### Identifying, among hafnium-doped crystals, a crystal with the required change in volume per atom

Calculations with GPAW 26.7.0, using PBEsol, are performed candidate by candidate in order to find which of 15 hafnium-doped crystals has a change in volume per atom of 1.47 %, within 0.10 %. The distance to the site's neighbours of every candidate is already known from previous calculations. The values are as follows.

| candidate | crystal structure | defect | mean distance to neighbours (Å) |
|---|---|---|---|
| TiSi3C4 | P-4m2 | Hf-doped, cell of 32 atoms | 2.12 |
| ZrTaC2 | R-3m | Hf-doped, cell of 28 atoms | 2.28 |
| LiGa3 | Cu3Au type | Hf-doped, cell of 32 atoms | 2.89 |
| WC | WC type | Hf-doped, cell of 36 atoms | 2.26 |
| Ta | bcc | Hf-doped, cell of 32 atoms | 2.89 |
| NbCu3Se4 | P-43m | Hf-doped, cell of 32 atoms | 2.52 |
| SrAg2 | Imma | Hf-doped, cell of 24 atoms | 3.40 |
| TiSi | Cmmm | Hf-doped, cell of 32 atoms | 2.79 |
| TiSi2 | Fddd | Hf-doped, cell of 36 atoms | 2.72 |
| ZnCu | R-3m | Hf-doped, +1.5% biaxial strain in the (111) plane, cell of 32 atoms | 2.65 |
| NbCo2 | cubic Laves | Hf-doped, cell of 24 atoms | 2.82 |
| TaNbVC3 | P3m1 | Hf-doped, cell of 24 atoms | 2.24 |
| Al5CuWMo | P4/mmm | Hf-doped, cell of 32 atoms | 2.75 |
| TiAlCu2 | Heusler | Hf-doped, cell of 32 atoms | 2.65 |
| PbTe | rock salt | Hf-doped, cell of 32 atoms | 2.93 |

Among hafnium-doped crystals, a larger distance to the site's neighbours has generally gone together with a smaller change in volume per atom in earlier results. The search makes use of this.

The calculation for Hf-doped Al5CuWMo, the first candidate, yields 1.66 %. This is too high, so a crystal with a larger distance to the site's neighbours is taken next: Hf-doped TiSi, whose distance to the site's neighbours is 2.79 Å. It gives 1.38 %. The target of 1.47 % is matched to within the tolerance, and the search among the crystals stops here.